The aim is the pressure at which MgNiBi (half-Heusler) has a lattice parameter a of 6.137 Å, within 0.005 Å. Runs with PBEsol in GPAW 26.7.0 are used to find it. The available settings are limited to 0, 1, 2 and 3 GPa.

The first run, at 0 GPa, gives 6.174 Å. So far the value was too high. The next setting, 2 GPa, lies on the side indicated by the fact that pressure usually shortens the lattice parameters. Its result was 6.124 Å. The results at 0 GPa and 2 GPa bracket the target. At 1 GPa, between them, the value is 6.148 Å. Settings 1 GPa and 2 GPa are next to each other and their results enclose the target of 6.137 Å. Neither is close enough. The closer of the two is 1 GPa, at 6.148 Å. On a straight line between them, the target lies near 1.5 GPa.

The complete sequence of runs is given in the following table.

```
pressure (GPa),a (Å)
0,6.174
2,6.124
1,6.148
```